The question is at which biaxial strain in the (001) plane the electronic permittivity of SrTiO3 (cubic perovskite) reaches 6.242, within 0.004. Calculations with PBE in Quantum ESPRESSO answer it. The crystal structures had been relaxed with PBEsol before these calculations. No runs can be made at settings other than 0, +1, +2 and +3 %.

Run 1: +3 %. Result: 6.298. Step one took the extreme setting. The value came out too high. This leaves settings on a single side. +2 % is chosen next. The result is 6.270. A straight line through the last two runs reaches the target at about +1.0 %. The nearest available setting is +1 %. It gives 6.239. The tolerance is met. The search concludes with three runs in total.